This entry searches 14 crystals that contain magnesium for one with a band gap of 0.67 eV, within 0.10 eV. Candidates are calculated one by one with PBEsol in VASP.

From earlier calculations, the candidates have the following values of formation energy.

```
candidate          formation energy (eV/atom)
Na2Mg2CO (R3m)                         -0.206
MgGaInO4 (Imma)                        -2.081
Mg2In2HgPb (Pm)                        -0.094
Mg2HfSiO6 (Cc)                         -3.030
Mg3SeS2 (Imm2)                         -1.343
MgCdW2O8 (P2)                          -2.203
MgAuBi (P4/nmm)                        -0.238
MgZn2CdO4 (Amm2)                       -1.629
MgSc4CdS8 (F-43m)                      -1.705
MgTe3 (P-42_1m)                        -0.228
MgCu3O4 (Pm)                           -0.998
Mg3As2 (P4_2/nmc)                      -0.589
Mg2ZnHg2Te5 (Cm)                       -0.452
CaMgTe2Se8 (I-4)                       -0.292
```

For crystals that contain magnesium, earlier results indicate that the band gap is mostly smaller where the formation energy is higher. The search uses this to decide which candidate to try. The search starts with CaMgTe2Se8. The result is 0.00 eV. Too low, so the search moves to a lower formation energy. Mg3As2 has -0.589 eV/atom and gives 1.19 eV. A straight line through the last two points meets the target near a formation energy of -0.459 eV/atom. Among those left, Mg2ZnHg2Te5 is nearest with -0.452 eV/atom. Its result is 0.67 eV. This is the crystal searched for. The search ends.